I search for the strain along [0001] under uniaxial stress at which the volume per atom of ZnCd4TeSe4 (R3m) comes to 30.47 Å³, accepting a deviation of 0.02 Å³. Each run is a PBE calculation in SIESTA 5.4.2. I can only carry out calculations at -2, -1, 0, +1 and +2 % and at no other setting.

At -1 % I obtain 30.23 Å³. The result is too low. I know that stretching a crystal usually gives it more volume, so the next setting is +1 %. It gives 30.46 Å³. The result lies within the tolerance, and I end the search.